This search looks through 13 films that contain nitrogen for a work function of 2.285 eV, within 0.100 eV. I ran PBEsol calculations in CP2K 2026.2 for one candidate after another.

Earlier calculations provide the mean nearest-neighbour distance for all candidates. I list them here.

```
candidate        crystal structure                    film  mean nearest-neighbour distance (Å)
Ti2CN(110)                  P4/mmm                   8.5 Å                                2.060
WN(10-10)                 wurtzite                   5.0 Å                                1.908
YAl2N3(10-10)                P-3m1                   5.4 Å                                1.899
Ta2WN3(11-20)                    –   9 Å, W at the surface                                2.128
HfTi2CN2(010)                 Immm                   8.8 Å                                2.102
Ta2NbN3(11-20)                   –  9 Å, Nb at the surface                                2.148
Ba4Ca6N5(11-20)                  –  9 Å, Ba at the surface                                2.357
HfN(001)                 rock salt                   6.7 Å                                2.184
NbN(10-10)               NiAs type                   5.1 Å                                2.129
CN(010)                          –  11 Å, C at the surface                                1.413
TaN(11-20)                       –  9 Å, Ta at the surface                                2.140
Ta2VN3(11-20)                    –   9 Å, V at the surface                                2.100
LaNiBN(001)                 P4/nmm                  22.4 Å                                1.901
```

I guide the choice by a trend seen in earlier results for films that contain nitrogen: those with a larger mean nearest-neighbour distance mostly have a smaller work function. I started with HfTi2CN2(010) and obtained 3.137 eV. Since the value exceeds the target, I took Ba4Ca6N5(11-20), whose mean nearest-neighbour distance is larger at 2.357 Å. The result was 1.946 eV. The two latest results, joined by a straight line, point to a mean nearest-neighbour distance of roughly 2.284 Å. I chose HfN(001), whose mean nearest-neighbour distance of 2.184 Å is closest, and got 2.232 eV. That matches the target of 2.285 eV within the tolerance, so this is the crystal I was after.